Problem: 12 crystals of three elements are candidates for an effective hole mass of 0.56 mₑ, within 0.05 mₑ. We calculate them one by one with r2SCAN in VASP.

Start from band gap, known for each candidate from earlier calculations.

\begin{tabular}{lrr}
\hline
candidate & structure & band gap (eV) \\
\hline
RbAgCl2 & P-3m1 & 3.08 \\
RbMgSb & P4/nmm & 1.48 \\
HfSnS4 & Cm & 0.54 \\
Ba3GeSe4 & P4/mmm & 1.42 \\
CdAg2I4 & I-42m & 2.24 \\
LiScSe2 & I4\_1/amd & 1.28 \\
SnPb3F12 & P4/mmm & 2.26 \\
Ga8As5P3 & Amm2 & 1.40 \\
CsBaBr3 & Pnma & 5.02 \\
ZrCoAs & half-Heusler & 1.36 \\
HfTi3O8 & I-42m & 2.93 \\
Ba3Se2S & Immm & 2.41 \\
\hline
\end{tabular}

Earlier results for crystals of three elements show that a larger band gap mostly goes with a larger effective hole mass. This guides the choice.

The first candidate is HfTi3O8, with an effective hole mass of 1.48 mₑ.

Since the value is too high, LiScSe2 follows, its band gap being smaller at 1.28 eV. It yields 0.40 mₑ.

A linear estimate places the target at about 1.52 eV in band gap. Of the remaining crystals, RbMgSb (1.48 eV) is nearest. Result: 0.53 mₑ.

This crystal meets the tolerance and ends the search.